To find the biaxial strain in its plane that brings the density of states at the Fermi level of NbS2 (single layer) to 1.09 states/eV per atom, within a tolerance of 0.01 states/eV per atom, a sequence of r2SCAN calculations was run with GPAW. Calculations are available only at 0, +1, +2 and +3 %, so the answer has to be drawn from these settings.

The opening run is made at +3 % and returns 1.17 states/eV per atom.

A value that is too high at the very end of the range leaves only the settings on one side to be tried, and the search accordingly moved to +1 %, where the result was 1.02 states/eV per atom.

A straight line through the last two runs reaches the target at about +1.9 %, and the nearest available setting, +2 %, gives 1.09 states/eV per atom.

The result is therefore close enough to the target, and the search concluded after three runs.